Runs with PBEsol in VASP determine at which biaxial strain in the (001) plane the electronic permittivity of KAlTe2 (I4/mcm) equals 6.404, within 0.030. We can run calculations only at -2, -1, 0, +1 and +2 %.

The search begins at 0 %, with a result of 6.660.

To find the direction after a result above the target, we run at +2 % and obtain 6.417. That is within the tolerance, which ends the search after two runs.